The thickness of a film with (001) faces at which the band gap of MgC2 (I4/mmm) reaches 1.99 eV, within 0.03 eV, was determined from PBEsol calculations performed with Quantum ESPRESSO. Only the settings 8.4, 11.2, 14.1 and 16.9 Å could be sampled in the calculations.

The search was started at 14.1 Å, where 1.81 eV was found.

A second run at 11.2 Å was made to determine the direction, since the first value was too low. It yielded 2.01 eV.

The deviation from the target of 1.99 eV is smaller than the tolerance, and the search was stopped at this point.